We look for the pressure that brings the mean nearest-neighbour distance of Si7Sn9 (P3m1) to 2.573 Å (tolerance 0.003 Å), calculating with MACE-MPA-0 in MACE. Calculations can be done at 0, 2, 4 and 6 GPa and at no other setting.

The first run, at 0 GPa, gives 2.595 Å. We are too high at the moment. Since pressure usually brings the atoms closer together, 2 GPa is the sensible next step. It comes out at 2.571 Å. That is within the tolerance, so the search stops here. An interpolation between the runs suggests that 2.573 Å is hit exactly at about 1.83 GPa.